## Searching among crystals of space group P-1 that contain oxygen for a target band gap

This search goes through 9 crystals of space group P-1 that contain oxygen looking for a band gap of 7.126 eV (tolerance 0.200 eV). Each candidate is calculated on its own, using LAK in VASP. Structures come from an earlier relaxation with PBEsol. Here is the mean atomic mass for every candidate, known before the search:

```
candidate  mean atomic mass (u)
Ta4S5O5                      69
HfTaW2O8                     71
Na4TiO4                      23
LiBeBO3                      12
MnCuO2                       38
La2FeCoO6                    49
KBaNaSnO4                    48
HfTa2WO8                     71
Nb4S5O5                      44
```

In earlier results for crystals of space group P-1 that contain oxygen, those with a higher mean atomic mass mostly showed a smaller band gap. So we lean on the mean atomic mass when choosing.

Starting with Na4TiO4: 3.853 eV.

Too low, so we chose LiBeBO3, with a lower mean atomic mass of 12 u. It gives 7.149 eV.

So this crystal is the one the search was after. Done after two runs.